This memo reports a search for the biaxial strain in the (0001) plane at which InGeTe3 (P-31m) has a density of 5.887 g/cm³, to within 0.005 g/cm³. All runs use r2SCAN+rVV10 in VASP 6.6.1. Runs are available only at -0.5, 0, +0.5 and +1 %.

First, at 0 %: 5.921 g/cm³. So far the value is too high, and stretching a crystal usually lowers its density. On that basis +1 % is next. Outcome: 5.847 g/cm³. Drawing a straight line through the last two results puts the target near +0.46 %. At +0.5 %, the nearest setting available, the result is 5.885 g/cm³. This lies within tolerance of the target of 5.887 g/cm³, and the search ends after three runs.

Run log, in chronological order:

| strain (%) | density (g/cm³) |
|---|---|
| 0 | 5.921 |
| 1 | 5.847 |
| 0.5 | 5.885 |